**Searching crystals of space group Amm2 that contain oxygen for a wanted volume per atom**

The question was which of 13 crystals of space group Amm2 that contain oxygen had a volume per atom of 14.0 Å³, within 0.2 Å³. We calculated the volume per atom one candidate at a time, with SevenNet-l3i5 in SevenNet 0.13.0. We already had the mean atomic mass of all candidates. Here it is.

```
candidate      mean atomic mass (u)
Na3Ta2NbB2O12                  36.9
Ba3HfPb2O9                     76.6
ZrSnPb2O6                      72.0
Ba3HfTi2O9                     55.3
ZrHf2SiO8                      50.4
ZrHfPb2O6                      78.0
Mg2ZrTiO6                      28.4
CaZn3O4                        37.5
BaCaTi2O6                      36.9
Zn3CdS3O                       52.6
Ba2Ca2TiRuO8                   45.1
Ca2Ir2S5O                      64.1
KScTi2O6                       27.6
```

We relied on a trend seen in crystals of space group Amm2 that contain oxygen. Where the mean atomic mass was higher, the volume per atom was mostly larger too. The next candidate was picked on that basis. We started with Ba3HfPb2O9. It gave 15.9 Å³. This was too high. We picked Ca2Ir2S5O, with a lower mean atomic mass of 64.1 u. The result was 18.4 Å³. Against the rule of thumb, Ca2Ir2S5O took us further from the target. Clearly mean atomic mass was not the only factor. The search continued. Being above the target, this points to a lower mean atomic mass, so we try Mg2ZrTiO6 at 28.4 u. It yields 14.0 Å³. That was within the tolerance, so this crystal was the one sought. No more crystals were tried.